The question was at which pressure the lattice parameter a of Y2InN3 (P-3m1) reaches 3.35 Å, within 0.01 Å. It was answered by calculations with PBE+D3(BJ)-ATM in the unnamed code. Only 0, 5, 10 and 15 GPa are available as settings for these runs.

The first run, at 5 GPa, gave 3.40 Å.

The run so far gave a value that is too high, and pressure usually shortens the lattice parameters. This points towards 15 GPa, which was run next and gave 3.35 Å. With this result the target of 3.35 Å is reached within the tolerance, and the search was ended after two runs.